Among 14 crystals of four elements, we seek one with a minimum direct gap of 3.0 eV within 0.1 eV. The calculations use rev-vdW-DF2 as implemented in CP2K, one candidate at a time. Structural relaxation preceded these calculations and used PBE.

The mean atomic mass is already known for every candidate, as listed below.

\begin{tabular}{lr}
\hline
candidate & mean atomic mass (u) \\
\hline
Lu4NbAlO10 (Cc) & 61.2 \\
AlIn2AsP2 (Imm2) & 65.6 \\
KLiTa2O6 (R3) & 50.4 \\
LuTaN2F2 (P-4m2) & 70.3 \\
YTaN2F2 (P-4m2) & 56.0 \\
Li2TaNbO6 (R3) & 38.4 \\
Ba2CdB6O12 (R-3) & 30.7 \\
BaSrTi2O6 (Amm2) & 41.7 \\
YAl4GaN6 (Cm) & 29.2 \\
Y2AlBN4 (Cm) & 34.0 \\
Ga2In3AsP4 (R3m) & 68.3 \\
Sr2ZrSnO6 (P4/mbm) & 48.1 \\
Zr2Rh2BiSb (R3m) & 119.8 \\
ScAl2BN4 (Pm) & 20.7 \\
\hline
\end{tabular}

Previous results on crystals of four elements indicate that the minimum direct gap is mostly smaller where the mean atomic mass is higher. The search relies on this trend. The first candidate is AlIn2AsP2. Its minimum direct gap comes out as 0.8 eV. The value lies below the target, so we move to a lower mean atomic mass. ScAl2BN4 has 20.7 u and gives 3.2 eV. By a linear estimate, the target corresponds to a mean atomic mass of about 24.4 u. YAl4GaN6, at 29.2 u, is the nearest remaining choice. It yields 2.9 eV. This lies within the tolerance, so this crystal is the one looked for.